For Hf2Ga (I4/mcm), a mean nearest-neighbour distance of 2.8143 Å is targeted, with a tolerance of 0.0020 Å. The share of Ga replaced by Al is varied, and each setting is calculated with PBE in GPAW. The calculations are available only at the following settings: 0, 25, 50, 75 and 100 %.

At 25 %, the result is 2.8002 Å. The result lies below the target. To find the direction, a second run follows at 75 %, giving 2.8091 Å. The change was in the right direction but insufficient. The search continues at 100 %, which yields 2.8175 Å. The target of 2.8143 Å lies between the results for 75 % and 100 %. These two settings are neighbours among those available. Neither result lies within the tolerance. The closer of the two is 100 %, with 2.8175 Å. A straight line between the two results reaches the target at about 90 %.